## Screening crystals that contain selenium for a target Debye temperature

Among 10 crystals that contain selenium, we seek one with a Debye temperature of 245 K (within 10 K). Candidates are calculated singly, with PET-OMAD-S+D3(BJ) in UPET, until one meets this.

The candidates, with their known mean atomic mass, are listed in the following table.

```
candidate	mean atomic mass (u)
Zn5Te3Se2 (I-4m2)	86.8
Zr3HfSi4Se4 (I4mm)	73.4
Zn3TeSe2 (P6_3mc)	80.3
Sr4SeS3 (Pm-3m)	65.7
MgZn2CdSe4 (Pm)	72.9
CdSe (zinc blende)	95.7
Mg4Te3Se (Pmm2)	69.9
Zn6Se5S (Cm)	68.3
CdSe (wurtzite)	95.7
NaVSeS (P-6m2)	46.2
```

Earlier results for crystals that contain selenium show that those with a higher mean atomic mass mostly have a lower Debye temperature. This guides the choice of the next candidate.

We start with Zr3HfSi4Se4. Its Debye temperature is 439 K. The result is above the target. We therefore move to a higher mean atomic mass and take CdSe (wurtzite) (95.7 u), which gives 167 K. The last two results, taken on a straight line, point to a mean atomic mass of about 89.3 u. We therefore take Zn5Te3Se2, whose mean atomic mass of 86.8 u is nearest, and obtain 236 K. Since this agrees with 245 K, the crystal sought has been found, after three runs.